The question was which of 11 crystals of three elements had a minimum direct gap of 1.4 eV, within 0.1 eV. We calculated the minimum direct gap one candidate at a time, with PBEsol in the unnamed code.

Each candidate had a mean nearest-neighbour distance from previous calculations. These values are listed below.

```json
[
  {"candidate": "K2PdC2", "structure": "P-3m1", "mean nearest-neighbour distance (Å)": 2.10},
  {"candidate": "Ca3PbSe4", "structure": "Pmmm", "mean nearest-neighbour distance (Å)": 2.95},
  {"candidate": "ScGaO3", "structure": "R3c", "mean nearest-neighbour distance (Å)": 1.96},
  {"candidate": "Y3NbO7", "structure": "Pnma", "mean nearest-neighbour distance (Å)": 2.08},
  {"candidate": "HfSnO4", "structure": "I4_1md", "mean nearest-neighbour distance (Å)": 2.07},
  {"candidate": "Al2SiO5", "structure": "P-1", "mean nearest-neighbour distance (Å)": 1.72},
  {"candidate": "RuTeSe", "structure": "Pmn2_1", "mean nearest-neighbour distance (Å)": 2.50},
  {"candidate": "NbGaO4", "structure": "I-4m2", "mean nearest-neighbour distance (Å)": 1.96},
  {"candidate": "CeSeO", "structure": "half-Heusler", "mean nearest-neighbour distance (Å)": 2.70},
  {"candidate": "Mg2SeS", "structure": "I-42d", "mean nearest-neighbour distance (Å)": 2.48},
  {"candidate": "SnSiO4", "structure": "F-43m", "mean nearest-neighbour distance (Å)": 1.66}
]
```

The choice followed earlier results for crystals of three elements. In these, the minimum direct gap was mostly smaller where the mean nearest-neighbour distance was larger.

The search began with SnSiO4, which gave 3.0 eV.

The result was above the target. We chose K2PdC2, whose mean nearest-neighbour distance was larger at 2.10 Å. It gave 1.4 eV.

K2PdC2 gave 1.4 eV. That met the target of 1.4 eV, after two runs.